Finding the pressure that gives Sr2ZrO4 (I4/mmm) the density we want

We now use LAMMPS and rigid-ion Morse to find out at what pressure the density of Sr2ZrO4 (I4/mmm) comes to 4.95 g/cm³, allowing a tolerance of 0.02 g/cm³. You cannot pick any setting you like, though. A run can be carried out at 0, 4, 8 and 12 GPa only.

We begin at 12 GPa, which gives 5.37 g/cm³. With the value currently too high, we can use the fact that pressure raises the density. This points us to 4 GPa, which gives 5.10 g/cm³. A linear estimate from the last two runs points to about -0.4 GPa. The nearest setting we can use is 0 GPa, and it gives 4.95 g/cm³. This lies within the tolerance, so the search is finished after three runs.

Here, in order, is the full list of runs that we have just worked through.

```
pressure (GPa)  density (g/cm³)
12                         5.37
4                          5.10
0                          4.95
```